For SnAs (rock salt), the aim is to locate the pressure at which the product of resistivity and mean free path equals 9.03 ×10⁻¹⁶ Ω m² within 0.01 ×10⁻¹⁶ Ω m². The runs below were done with PBEsol in VASP. For this question the available runs cover 0, 1, 2, 3 and 4 GPa only.

The opening run is made at 0 GPa and comes out at 9.26 ×10⁻¹⁶ Ω m². Too high at the extreme setting, so the next run moves inward. At 1 GPa the result is 9.18 ×10⁻¹⁶ Ω m². A linear estimate from the last two results puts the target near 2.9 GPa, so the next run is at 3 GPa, the closest setting available, and gives 9.03 ×10⁻¹⁶ Ω m². This result lies within the tolerance, and the search ends.